Locating the biaxial strain in the (0001) plane at which MgZn5O6 (P3m1) attains a target mean nearest-neighbour distance

The aim is to find the biaxial strain in the (0001) plane that brings the mean nearest-neighbour distance of MgZn5O6 (P3m1) to 2.009 Å with a tolerance of 0.001 Å. Calculations are carried out at the PET-OMat-S level in UPET 0.3.1. Runs are available exclusively at -1, 0, +1 and +2 %, and no intermediate settings were examined.

At −1 %, the first run returns 1.993 Å. The present value is too low. Because stretching a crystal usually moves its atoms apart, the appropriate next setting is 0 %, and this yields 2.001 Å.

A linear estimate from the two latest runs gives approximately +1.0 %. Running at the nearest available setting, +1 %, yields 2.009 Å. Agreement with 2.009 Å is thus achieved within the tolerance, concluding the search after three runs.

The runs are tabulated below in the order in which they were made.

| strain (%) | mean nearest-neighbour distance (Å) |
|---|---|
| −1 | 1.993 |
| 0 | 2.001 |
| 1 | 2.009 |